At which strain along [111] under uniaxial stress does the density of ZnS (zinc blende) reach 4.110 g/cm³, within 0.004 g/cm³? Calculations with PET-MAD-S 1.6 in UPET 0.3.1 answer this. Calculations can be run at -2, -1, 0, +1 and +2 % only.

A first run at 0 % yields 4.132 g/cm³. The current value is too high. It is known that stretching a crystal usually lowers its density. The next setting is therefore +1 %, giving 4.110 g/cm³. That is close enough to the target, so the search stops here.